For Zn2CdHgSe4 (P3m1), the biaxial strain in the (11-20) plane giving a density of 5.47 g/cm³ (within 0.01 g/cm³) is determined by a series of RPBE runs in SIESTA. No settings other than -1, 0, +1 and +2 % were considered in the runs.

The search is started at 0 %, which gives 5.53 g/cm³. So far the value is too high. +2 % is tried next, since stretching a crystal usually lowers its density. It gives 5.41 g/cm³.

The target is estimated at about +1.0 % by a straight line through the last two points. A run at +1 %, the nearest available setting, gives 5.47 g/cm³. The target of 5.47 g/cm³ is met within the tolerance, and the search is stopped.

For reference, the runs are collected below in chronological order.

| strain (%) | density (g/cm³) |
|---|---|
| 0 | 5.53 |
| 2 | 5.41 |
| 1 | 5.47 |